My aim was to find the pressure for which the change in volume per atom of Rb2WCl6 (Fm-3m) comes to -6.41 % with an accuracy of 0.40 %. I did this with MACE-MPA-0 in MACE. The settings available to me were 0.5, 1, 1.5 and 2 GPa, and no others.

For a starting point I chose 1.5 GPa. This gave -9.07 %. With the value too low and only one point so far, I needed a second run to see the trend. At 2 GPa I got -11.26 %.

Using the last two runs for a linear estimate, I expected the target at roughly 0.89 GPa. At 1 GPa, the closest setting I had, the result was -6.54 %. Because this result is within the tolerance of the target, I did not need any further runs.